### Finding the biaxial strain in the (001) plane that gives ZrHfN2 (P4mm) a chosen volume per atom

This section looks for the biaxial strain in the (001) plane at which the volume per atom of ZrHfN2 (P4mm) comes to 11.591 Å³ (to within 0.040 Å³). The calculations use PBEsol in VASP. Calculations can be run only at the following settings: -2, -1, 0, +1 and +2 %.

The first run, at +1 %, gives 11.745 Å³.

So far the result is too high. Given that stretching a crystal usually gives it more volume, the setting on the side indicated is 0 %, and it yields 11.564 Å³.

The value lies inside the tolerance, so the search finishes with two runs.